This search looks through 8 crystals with the cubic perovskite structure for a bulk modulus of 81 GPa, within 6 GPa. I ran PBEsol calculations in the unnamed code for one candidate after another.

The shortest interatomic distance of each candidate is known from earlier calculations and is listed below.

| candidate | shortest distance (Å) |
|---|---|
| PbTiO3 | 1.960 |
| CsSnI3 | 3.065 |
| SrVO3 | 1.905 |
| KNiF3 | 2.001 |
| RbMnF3 | 2.111 |
| SrZrO3 | 2.065 |
| CsPbF3 | 2.407 |
| CsSrF3 | 2.369 |

Earlier results for crystals with the cubic perovskite structure link the two properties: a larger shortest interatomic distance mostly means a lower bulk modulus. I pick the candidate accordingly.

My first calculation was for CsSrF3. It gave 44 GPa. The result is below the target. Next came RbMnF3, with a smaller shortest interatomic distance of 2.111 Å, which gave 69 GPa. Linear estimate: shortest interatomic distance of about 1.987 Å. Nearest remaining candidate: KNiF3, 2.001 Å. Result: 85 GPa. This crystal is the one I was looking for.